For La4SeSO4 (P2/m), the biaxial strain in the (001) plane that gives a band gap of 2.64 eV, within 0.01 eV, is sought with PBE calculations in SIESTA. Only the settings 0, +1.2, +2.4 and +3.6 % are available for runs.

At 0 %, the result is 2.70 eV.

The first run used the extreme setting and gave a value that is too high, so only settings on one side remain. The next is +1.2 %, which gives 2.63 eV. That is close enough to 2.64 eV, within tolerance, so no further run is made.